The question here is which of 11 crystals of space group P6_3/mmc reaches a mean nearest-neighbour distance of 2.657 Å, give or take 0.030 Å. We calculated the mean nearest-neighbour distance one candidate at a time, using optB88-vdW in SIESTA. To guide the search, the table shows the known mean atomic mass of each candidate.

| candidate | mean atomic mass (u) |
|---|---|
| Si | 28 |
| RbScO2 | 41 |
| TiCd2 | 91 |
| SnS2 | 61 |
| KS | 36 |
| ScN | 29 |
| Ba3AgN | 107 |
| VRu3 | 89 |
| Pt | 195 |
| Ba3SbN | 110 |
| Zr2GaC | 66 |

Previous results for crystals of space group P6_3/mmc suggest that the mean atomic mass and the mean nearest-neighbour distance tend to rise together: a higher mean atomic mass mostly means a larger mean nearest-neighbour distance. We let this guide our choice.

The first candidate is Pt, and its mean nearest-neighbour distance comes out as 2.799 Å. Since this is too high, the next candidate should have a lower mean atomic mass. We chose Ba3SbN (110 u) and got 2.913 Å. Against our rule of thumb, Ba3SbN ends up further from the target. This shows that the mean atomic mass is not the only thing that counts, so we continued the search. Since the value is too high, the next candidate has a lower mean atomic mass: Zr2GaC, with 66 u. Result: 2.479 Å. From a straight line through the last two results, the target lies at a mean atomic mass of about 84 u. The nearest candidate left is VRu3, with 89 u, giving 2.638 Å. That is close enough, so this is the one.